For Mg4TeSe3 (Pm-3m), the biaxial strain in the (111) plane was sought at which the mean nearest-neighbour distance equalled 2.815 Å to within 0.003 Å. The mean nearest-neighbour distance was calculated with PBEsol using SIESTA 5.4.2. Only the settings -2, -1, 0, +1 and +2 % were accessible to the calculations.

A first calculation was carried out at 0 % and gave 2.809 Å. The current value was too low, and because stretching a crystal usually moves its atoms apart, the search turned to the side this implied. At +1 % the result was 2.822 Å. The search therefore found no suitable setting. Of the two neighbouring settings 0 % and +1 %, whose results lay on either side of the target of 2.815 Å, 0 % was closer, with 2.809 Å. Linear interpolation gave an estimate of about +0.5 %.